## Finding the strain along [111] under uniaxial stress that gives Mn6AlGaC2 (Fm-3m) a chosen density

In this search, the setting that changes is the strain along [111] under uniaxial stress, and the goal is a density of 6.708 g/cm³ for Mn6AlGaC2 (Fm-3m), within 0.004 g/cm³. All runs use PBE in GPAW. Only the following settings can be computed: -1.6, -0.8, 0, +0.8 and +1.6 %.

We begin at 0 %, which gives 6.753 g/cm³.
It is known that stretching a crystal usually lowers its density. Because the result obtained so far is too high, the next run uses +1.6 %, and it yields 6.707 g/cm³.
This run, at +1.6 %, gives 6.707 g/cm³ and meets the target. In all, two runs were needed.
Between the calculated points, the exact value of 6.708 g/cm³ would fall at roughly +1.565 %.